From a set of 8 crystals with the zinc-blende structure, a crystal with a lattice parameter a of 5.925 Å, allowing a deviation of 0.040 Å, is to be found. Each candidate is calculated individually in VASP at the BLYP+D3 level. The mean atomic mass of each candidate is already known and is listed in the following table.

```
candidate  mean atomic mass (u)
GaAs                         72
CdTe                        120
NdTe                        136
HgS                         116
InAs                         95
HgSe                        140
BeTe                         68
SiC                          20
```

Candidates are selected using a trend found in earlier results for crystals with the zinc-blende structure: those with a higher mean atomic mass mostly have a larger lattice parameter a.

The first candidate is NdTe, for which a lattice parameter a of 7.261 Å is obtained.

A lower mean atomic mass is sought in the next candidate because the last result lies above the target. This leads to GaAs, with 72 u, which gives 5.774 Å.

This result is below the target, so a crystal with a higher mean atomic mass is taken next: HgS, whose mean atomic mass is 116 u. It gives 5.944 Å.

With this result inside the tolerance, the crystal is identified as the one sought, after three runs.